**Finding the strain along [100] under uniaxial stress that gives V2Zn2O7 (C2/m) a chosen band gap**

The question is which strain along [100] under uniaxial stress brings the band gap of V2Zn2O7 (C2/m) to 3.58 eV, within 0.01 eV. Calculations with G0W0@PBE in VASP answer it. The structures were relaxed beforehand with r2SCAN. The set of possible settings is limited to -3.6, -2.4, -1.2 and 0 %.

The search starts at 0 %. The result is 3.73 eV.

The first setting lay at the edge of the range. The resulting value was too high. The search could only continue in one direction. It continued with -2.4 %. The value there is 3.58 eV. This meets the target of 3.58 eV within the tolerance. The search stops after two runs.